To find the pressure at which LaVO4 (I4_1/amd) has a birefringence of 0.2000 (within 0.0007), calculations were run with r2SCAN using the unnamed code. Within this data set, results can only be looked up at 0, 1.5, 3 and 4.5 GPa.

A first run is made at 0 GPa. It gives 0.2064. The first run used a setting at one end of the available range, and its value came out too high. Only settings on one side of it remain, so the next run uses 3 GPa. It gives 0.1976. From a straight line through the last two points, the target lies at about 2.2 GPa. The run at 1.5 GPa, which is closest to that, gives 0.2013. The search ends without a match. Of the available settings, 1.5 GPa and 3 GPa are neighbours, and their results fall on either side of 0.2000. Neither lies within the tolerance. The nearer one is 1.5 GPa, at 0.2013. Interpolating linearly between them gives about 2.0 GPa for the target.